Finding the right band gap among crystals of space group I-4

To find which of 10 crystals of space group I-4 reached a band gap of 1.7 eV, within 0.1 eV, candidates were calculated singly with PBEsol in SIESTA. The calculations started from structures that had already been relaxed with PBE.

The known mean atomic mass of the candidates is shown in the following table.

```
candidate   mean atomic mass (u)
ZrHfGe2O8                   45.2
Hf5GeN8                     76.9
ZrHfSiGeO8                  41.5
HfSnTe4                    134.6
GaAuGeTe4                  121.4
AlGa4As5                    68.0
Si5GeN8                     23.2
ZrHfSi2O8                   37.8
SiGe4SnN8                   39.2
MnGaCu2Se4                  71.0
```

Among crystals of space group I-4, a higher mean atomic mass had mostly gone together with a smaller band gap in earlier results. The search made use of this.

The calculation for GaAuGeTe4, the first candidate, gave 0.2 eV. Too low, and the search moved to a lower mean atomic mass, choosing Hf5GeN8 (76.9 u), which gave 1.7 eV. This crystal met the target, and the search ended there.